Among crystals that contain titanium, a crystal with the right formation energy

Which of 14 crystals that contain titanium has a formation energy of −1.30 eV/atom, within 0.10 eV/atom? To find out, the formation energy is calculated with PBE in Quantum ESPRESSO 7.5, one candidate at a time.

Each candidate's mean nearest-neighbour distance has been calculated before, and those values are collected below.

```
candidate  structure  mean nearest-neighbour distance (Å)
TiW           P4/mmm                                2.678
Ti2SiC        P2_1/m                                2.171
HfTi2CN2        Immm                                2.179
TiTaN2        P4/mmm                                2.162
La2ScTiO6       I4/m                                2.115
ZrTiSi2         Cmmm                                2.649
TiAlPtRu        P4mm                                2.653
TiTaW2          Cmm2                                2.743
Sr2TiSnO6     P4/mcc                                2.120
ScTiFe2O6         R3                                1.971
ZrTiPb2O6       Imm2                                2.044
Zr2HfTiN2       Amm2                                2.187
TiAl2Co          R3m                                2.560
TiPtSiGe      Pmn2_1                                2.567
```

Past results for crystals that contain titanium suggest that a larger mean nearest-neighbour distance mostly comes with a higher formation energy. The search leans on that tendency when picking candidates.

To start with, HfTi2CN2 is calculated and gives −1.47 eV/atom.

That is too low, so the next candidate should have a larger mean nearest-neighbour distance: Zr2HfTiN2, with 2.187 Å. It gives −1.25 eV/atom.

This result is close enough to the target of −1.30 eV/atom, which makes this crystal the one sought.